Question: which biaxial strain in the (0001) plane brings the volume per atom of InGaZnO4 (R3m) to 11.79 Å³, within 0.01 Å³? Method: PET-OMAD-S in UPET. Calculations can be run at 0, +0.8, +1.6 and +2.4 % and at no other settings.

The search starts at 0 %. The result there is 11.70 Å³. A value that is too low calls for a change of setting. It is known that stretching a crystal usually gives it more volume. This points to +1.6 %. With +1.6 %, the value is 11.89 Å³. The last two points, joined by a straight line, meet the target at about +0.76 %. The closest setting on offer is +0.8 %. There the value is 11.79 Å³. The search ends here, after three runs. The result is within the tolerance.